Tuning the density of Zn2GeSnN4 (Pc) by biaxial strain in the (010) plane

Task: find the biaxial strain in the (010) plane at which Zn2GeSnN4 (Pc) has a density of 6.23 g/cm³ (tolerance 0.01 g/cm³). Method: PET-OMat-S, in UPET. The admissible settings are -1.5, -1, -0.5 and 0 %, and no others.

The first run is at 0 % and gives 6.12 g/cm³. It is known that stretching a crystal usually lowers its density. With the value too low, the search moves to −0.5 %, which gives 6.16 g/cm³. The linear estimate is about −1.38 %, and the nearest setting available is −1.5 %. It gives 6.23 g/cm³. This is within the tolerance, and the search ends.